Among 13 crystals with the cubic perovskite structure, one is sought whose elastic constant C44 lies within 4.00 GPa of 110.99 GPa. The elastic constant C44 is obtained candidate by candidate from MACE-MPA-0 calculations in MACE.

Values of the formation energy from earlier calculations are given for each candidate in the table below.

```
candidate  formation energy (eV/atom)
AlBiO3                         -2.157
CaTiO3                         -3.231
NaSbO3                         -1.646
SrTiO3                         -3.296
BaTiS3                         -1.612
TiSnO3                         -2.337
YTiO3                          -3.131
BaSnO3                         -2.329
SrZrO3                         -3.351
TiGeO3                         -2.076
LaAlO3                         -3.459
MgPbO3                         -0.949
ZrGeO3                         -2.092
```

In earlier results for crystals with the cubic perovskite structure, those with a higher formation energy have mostly shown a lower elastic constant C44. The search makes use of this.

The search begins with BaTiS3, which gives 31.83 GPa.

The value lies below the target, so SrTiO3, whose formation energy of -3.296 eV/atom is lower, is calculated next, giving 110.48 GPa.

The result falls within the tolerance of the target, so this is the crystal being sought.